## Locating a wanted band gap among crystals that contain magnesium

One candidate at a time, calculations with HSE06@PBE in GPAW determine the band gap until one of 11 crystals that contain magnesium gives 1.39 eV within 0.10 eV. The crystal structures come from an earlier relaxation with a different method, PBE.

Each candidate comes with a known mean atomic mass, given below.

```
candidate           mean atomic mass (u)
Mg2ZnCdS4 (I-42m)                  44.33
Mg2ZrHfO6 (P4/mmm)                 41.43
MgZn3S4 (Pmm2)                     43.59
MgZn3O4 (Amm2)                     35.56
MgZn3O4 (Pm-3m)                    35.56
MgNb2O6 (P-42_1m)                  34.01
MgSiAs2 (I-42d)                    50.56
MgCd3O4 (P3m1)                     53.19
Mg2SiSnP4 (I-4)                    39.91
MgTaNbO6 (P4_2nm)                  43.79
Mg3ZnO4 (P4/mmm)                   25.29
```

The search relies on a trend from earlier results for crystals that contain magnesium: where the mean atomic mass is higher, the band gap is mostly smaller. The search starts with MgNb2O6, whose band gap comes out at 4.43 eV. Since the value lies above the target, the search picks MgSiAs2, whose mean atomic mass of 50.56 u is higher. It gives 1.84 eV. That is too high, so the next candidate has a higher mean atomic mass: MgCd3O4, with a mean atomic mass of 53.19 u. It gives 1.41 eV. This crystal meets the target of 1.39 eV, so no further candidate follows.